To locate the share of S replaced by Se giving a density of 4.21 g/cm³ (within 0.06 g/cm³) for LiSbS2 (P2_1/m), a series of r2SCAN calculations was run in the unnamed plane-wave code. The grid of settings comprised 0, 25, 50, 75 and 100 % only.

Starting at 0 %, we obtained 3.64 g/cm³.

Since the result from the extreme setting used first was too low, all remaining candidates lay on one side of it. The run with 50 % followed and yielded 4.22 g/cm³. With this result inside the tolerance, the search ended.